### A crystal with a set minimum direct gap among crystals that contain indium

One at a time, 12 crystals that contain indium are calculated with RPBE in VASP until one reaches a minimum direct gap of 1.651 eV, within 0.080 eV. Each candidate's mean atomic mass is known in advance and listed below.

```
candidate,mean atomic mass (u)
AlInAsP (Pmm2),61.92
ScAl2InN4 (R3m),33.72
Al5InP6 (P31m),36.30
ScAl2InO6 (I-42m),30.97
AlInAs2 (R3m),72.91
Sc5InN6 (P2/m),35.30
Al5InN6 (P31m),27.81
AlInAsP (P3m1),61.92
AlInO3 (P6_3/mmc),37.96
Al2GaInSb4 (P-4m2),90.69
ScInN2 (Pmmn),46.95
Sc3In2N5 (I4/mmm),43.45
```

Earlier results for crystals that contain indium show that a higher mean atomic mass mostly goes with a smaller minimum direct gap. This guides the choice.

1. The first candidate is ScAl2InN4, with a minimum direct gap of 2.393 eV.
2. Too high, so the search moves to a higher mean atomic mass and takes ScInN2 (46.95 u), which yields 1.678 eV.

This crystal fits the target, and no further candidates are needed.